**Tuning the lattice parameter a of GeSnCS (R3m) by pressure**

We seek the pressure that brings the lattice parameter a of GeSnCS (R3m) to 3.88 Å. The tolerance is 0.01 Å. Calculations use PET-OMAD-S in UPET. Calculations are available only at 0, 4, 8 and 16 GPa.

The first run, at 8 GPa, gives 3.94 Å.
The value so far is too high. Since pressure usually shortens the lattice parameters, the next run uses 16 GPa. It gives 3.88 Å.
The result lies within the tolerance. The search ends after two runs.